The target is a maximum zone-centre phonon frequency without LO shift of 516 cm⁻¹, with a tolerance of 20 cm⁻¹. There are 9 crystals that contain sodium to choose from. Each maximum zone-centre phonon frequency without LO shift comes from a MACE-MPA-0 calculation in MACE 0.3.16. Previously calculated values of the bulk modulus are shown below. Each row is one candidate.

| candidate | structure | bulk modulus (GPa) |
|---|---|---|
| NaGdGa6 | P4/mmm | 45.6 |
| NaTe2O6 | Fd-3m | 82.8 |
| NaAgS | I4/mmm | 25.1 |
| Na6CdSn2 | C2/m | 16.9 |
| NaSbS2 | R-3m | 40.6 |
| NaTa2BiO6 | Fm-3m | 192.2 |
| NaLiMn2O4 | P2/m | 104.2 |
| NaLaRu2O6 | Amm2 | 137.4 |
| Na2Li4InSb | R-3m | 26.0 |

Among crystals that contain sodium, a higher bulk modulus usually goes with a higher maximum zone-centre phonon frequency without LO shift. The search uses this to pick the next candidate. For NaSbS2, the first candidate, the maximum zone-centre phonon frequency without LO shift is 235 cm⁻¹. This is too low. So a crystal with a higher bulk modulus is next: NaLiMn2O4, with 104.2 GPa. It gives 562 cm⁻¹. A linear estimate from the last two results points to a bulk modulus near 95.3 GPa. The closest remaining candidate is NaTe2O6 (82.8 GPa). Its result is 516 cm⁻¹. The search is complete after three runs. This crystal meets the target.